Using PET-OMat-S in UPET, I look for the strain along [010] under uniaxial stress at which the volume per atom of CoCuSiGe (Pmc2_1) equals 13.341 Å³, within 0.009 Å³. You can choose among -2.4, -1.2, 0, +1.2 and +2.4 %, since these are the settings at which runs can be done.

I begin with -2.4 %, which yields 13.286 Å³. The current result is too low. I use the fact that stretching a crystal usually gives it more volume to choose the side, and run -1.2 %. The result is 13.335 Å³. At -1.2 % I get 13.335 Å³, which meets the target of 13.341 Å³. The search took two runs.